For CuBr (zinc blende), the share of Br replaced by Cl is sought that brings the band gap to 1.037 eV, within 0.004 eV, using PBE+SOC calculations in SIESTA. The geometries used here were relaxed with PBEsol in an earlier step. Calculations are available only at 0, 25, 50, 75 and 100 %.

The first run, at 25 %, gives 0.985 eV. One run cannot show the direction for a value below the target. A run at 75 % is added and gives 1.048 eV. The target sits between the runs at 25 % and 75 %. The run at 50 % in between gives 1.037 eV. This is within the tolerance, so the search ends.